Finding the biaxial strain in the (0001) plane that gives AlIn3As4 (R3m) the mean nearest-neighbour distance we want

Here we're looking for the biaxial strain in the (0001) plane that gives AlIn3As4 (R3m) a mean nearest-neighbour distance of 2.590 Å, within 0.002 Å. The calculations are done with PBEsol in SIESTA. We can only run it at -1.5, -0.75, 0, +0.75 and +1.5 %, so those are the settings to pick from.

The first run, at -0.75 %, gives 2.570 Å. We know that stretching a crystal usually moves its atoms apart. With the current value too low, the sensible next step is 0 %, and that gives 2.579 Å. A linear estimate based on the last two runs says about +0.92 %. The nearest setting we have is +0.75 %, giving 2.587 Å. The last step helped but fell short. Going on to +1.5 %, we get 2.595 Å. The target of 2.590 Å lies between the results for +0.75 % and +1.5 %, which are neighbouring settings, but neither one is within the tolerance. The closer of the two is +0.75 %, at 2.587 Å. A straight line between the two results would hit the target at about +1.03 %.